There are 13 crystals that contain rubidium to choose from. We want one with a formation energy of −0.43 eV/atom, give or take 0.10 eV/atom. We calculate one candidate at a time with r2SCAN in GPAW.

For each candidate, the mean atomic mass is known in advance. The values are listed here.

```
candidate     structure  mean atomic mass (u)
RbNaF2           P4/mmm                  36.6
Rb2PbCl6          Fm-3m                  65.6
RbKLiInCl6        F-43m                  45.9
CsRbCu2S4          Amm2                  59.2
Rb2LiInCl6         R-3m                  50.5
Rb2PtGe2          P-3m1                 102.3
RbSe3Br             R3m                  80.5
RbLaV2O6          Fm-3m                  42.2
Rb2GeF6           Fm-3m                  39.7
Rb3Sr        Cu3Au type                  86.0
RbBi2       cubic Laves                 167.8
Rb4ZnHgCl8           Pm                  63.7
CsRbGe2Br6           Pm                  84.3
```

Among crystals that contain rubidium, a higher mean atomic mass mostly goes with a higher formation energy. This is known from earlier results. It guided my choice.

The search begins with CsRbCu2S4. Its formation energy is −0.71 eV/atom. The result is below the target. The next candidate should have a higher mean atomic mass. We choose Rb2PbCl6, at 65.6 u. It gives −1.58 eV/atom. For Rb2PbCl6, the result went the wrong way. The rule of thumb does not hold here. The mean atomic mass alone does not decide the result. The search goes on. Since the result is too low, we look for a higher mean atomic mass. Rb2PtGe2 has 102.3 u. Its result is −0.13 eV/atom. Fitting a straight line to the last two results, we expect the target at a mean atomic mass of about 94.7 u. The best match left is Rb3Sr, with 86.0 u. This gives 0.13 eV/atom. With Rb3Sr, we got further from the target. This does not fit the rule of thumb. The mean atomic mass is only part of the story. The search continues. Since the result is too high, we look for a lower mean atomic mass. RbSe3Br has 80.5 u. Its result is −0.49 eV/atom. It meets the target within the tolerance. The search needed five runs to find this crystal.